Among 12 sheets that contain selenium, I looked for one with an energy above the bulk of 0.418 J/m² to within 0.005 J/m², running PBE+D3(BJ) in Quantum ESPRESSO 7.5 on one candidate after the other.

Here is the mean nearest-neighbour distance of each candidate, taken from earlier calculations:

| candidate | form | mean nearest-neighbour distance (Å) |
|---|---|---|
| GaInSe2 | single layer | 2.575 |
| ZnSnSe2 | single layer | 2.564 |
| Al2SeS | 3 layers | 2.383 |
| GaSe | 4 layers | 2.459 |
| Sn4Te3SeS4 | 2 layers | 2.711 |
| Bi2TeSe2 | 2 layers | 2.943 |
| GeSeS | 3 layers | 2.480 |
| In2SeS | 3 layers | 2.596 |
| GeSnSe4 | single layer | 2.610 |
| Bi2TeSeS | 2 layers | 2.941 |
| Bi2Se2S | single layer | 2.873 |
| Sn2Pb2Se3S3 | 2 layers | 2.667 |

In earlier results for sheets that contain selenium, the mean nearest-neighbour distance and the energy above the bulk mostly rise together. A larger mean nearest-neighbour distance therefore points to a higher energy above the bulk, and that guides the choice. The first candidate is ZnSnSe2, with an energy above the bulk of 0.364 J/m². Too low. The next candidate is Sn4Te3SeS4, whose mean nearest-neighbour distance is larger at 2.711 Å, and it gives 0.415 J/m². That matches the target within the tolerance, so the search stops with this crystal.